**How the minimum direct gap of Mg2PBr (R3m) depends on thickness of a film with (11-20) faces: status of the search**

The aim of this search is the thickness of a film with (11-20) faces that brings the minimum direct gap of Mg2PBr (R3m) to 1.38 eV within 0.06 eV. All runs use SCAN in VASP. I did not relax the structures in this step. They come from an earlier relaxation with PBE. I have set up calculations at 4.2, 8.5, 12.7 and 16.9 Å only. Settings between these values are not possible.

I started at 8.5 Å, which gives 1.62 eV. The result lies above the target. To find out which way to go, I added a run at 16.9 Å, with a result of 1.23 eV. With the target bracketed by 8.5 Å and 16.9 Å, I chose 12.7 Å between them. The result is 1.39 eV. This is within the tolerance, so I stopped the search after three runs.